Identification of a crystal with a specified electron affinity among films that contain caesium

This search concerns 13 films that contain caesium, of which one with an electron affinity within 0.20 eV of 3.75 eV is to be found. Each candidate is evaluated separately in VASP with PBE. For each candidate, the band gap has been obtained in earlier calculations. These values are listed here.

<table>
<tr><th>candidate</th><th>crystal structure</th><th>film</th><th>band gap (eV)</th></tr>
<tr><td>Cs2KScCl6(110)</td><td>Fm-3m</td><td>15.7 Å</td><td>3.81</td></tr>
<tr><td>CsRbSnBr6(110)</td><td>F-43m</td><td>15.7 Å</td><td>1.49</td></tr>
<tr><td>CsClO3(100)</td><td>Pmn2_1</td><td>13.1 Å</td><td>5.22</td></tr>
<tr><td>CsAuBr3(100)</td><td>I4/mmm</td><td>4.0 Å</td><td>0.41</td></tr>
<tr><td>Cs2LiCl3(110)</td><td>Cmcm</td><td>12.6 Å</td><td>4.34</td></tr>
<tr><td>CsRbGeF6(110)</td><td>F-43m</td><td>6.4 Å</td><td>5.99</td></tr>
<tr><td>Cs2SnI4Br2(101)</td><td>I4/mmm</td><td>6.8 Å</td><td>0.84</td></tr>
<tr><td>Cs2CaZnBr6(110)</td><td>Fm-3m</td><td>15.7 Å</td><td>2.65</td></tr>
<tr><td>CsRbF2(11-20)</td><td>R-3m</td><td>6.3 Å</td><td>3.87</td></tr>
<tr><td>CsMgCl3(11-20)</td><td>P6_3/mmc</td><td>7.5 Å</td><td>4.74</td></tr>
<tr><td>Cs2SeC2SN2(100)</td><td>–</td><td>8 Å, Se at the surface</td><td>3.78</td></tr>
<tr><td>CsKTe3(110)</td><td>Cmc2_1</td><td>20.8 Å</td><td>0.58</td></tr>
<tr><td>Cs2CdCl4(100)</td><td>I4/mmm</td><td>8.1 Å</td><td>3.03</td></tr>
</table>

In earlier results for films that contain caesium, the band gap and the electron affinity mostly move in opposite directions: a larger band gap goes with a smaller electron affinity. This trend is used in selecting the next candidate. Cs2LiCl3(110) was calculated first and yielded 1.23 eV. To bring the value up, the next pick had a smaller band gap. It was CsRbSnBr6(110), whose band gap was 1.49 eV, and the result was 5.14 eV. Joining the last two results by a straight line, the target corresponds to a band gap of approximately 2.50 eV. The calculation for Cs2CaZnBr6(110), the nearest remaining candidate at 2.65 eV, gave 3.73 eV. A suitable crystal has been found in Cs2CaZnBr6(110), with 3.73 eV, after three runs in total.